The biaxial strain in its plane is varied until the film height of Sb2TeSe2 (single layer) equals 6.67 Å to within 0.02 Å. Each run is a calculation with PET-OMAD-S in UPET. Runs can be carried out at 0, +1.5, +3 and +4.5 % only.

Starting at 0 %, the value obtained is 6.93 Å. With the first run placed at the limit of the range and its value above the target, the choice of direction is fixed. The workflow proceeds to +1.5 %, for which the result is 6.80 Å. A linear estimate based on the last two results places the target near +3.0 %. The run is made at the closest available setting, +3 %, and yields 6.66 Å. As this lies within the tolerance, the search terminates here.